Screening of sheets that contain bromine for a specified electron affinity

We require a crystal, from 10 sheets that contain bromine, whose electron affinity is 4.65 eV (tolerance 0.10 eV). Each candidate is calculated in turn with VASP at the HSE06 level. The geometries used here are those obtained from an earlier relaxation with PBEsol.

The band gap of each candidate is known from earlier calculations and is listed below.

| candidate | band gap (eV) |
|---|---|
| Mg3Br4Cl2 | 6.468 |
| CdGeBr6 | 2.720 |
| VBr3 | 2.295 |
| HgBr2 | 3.327 |
| CuBr | 3.249 |
| SnBr2 | 2.964 |
| Na2ReIBr5 | 2.739 |
| CuTe2Br | 1.892 |
| MgBr2 | 6.113 |
| BiSbBr6 | 3.305 |

Among sheets that contain bromine, a larger band gap has generally gone with a smaller electron affinity in earlier results, and the search is steered accordingly.

1. BiSbBr6 was calculated first and gives 3.98 eV.
2. This is below the target, so a crystal with a smaller band gap was chosen next: VBr3, whose band gap is 2.295 eV. It gives 4.91 eV.
3. The straight line through the two latest results meets the target at a band gap of about 2.577 eV. Among the remaining crystals CdGeBr6, with 2.720 eV, is closest, and its result is 5.06 eV.
4. The result for CdGeBr6 does not follow the trend with band gap, so the band gap is clearly not all that counts. Since the value is too high, the search moves to a larger band gap and takes CuBr (3.249 eV), which yields 3.12 eV.
5. From the last two results, a linear estimate puts the target at a band gap of roughly 2.832 eV. Among those left, Na2ReIBr5 is nearest with 2.739 eV. It yielded 4.60 eV.

That identifies the crystal sought. The search is complete after five runs.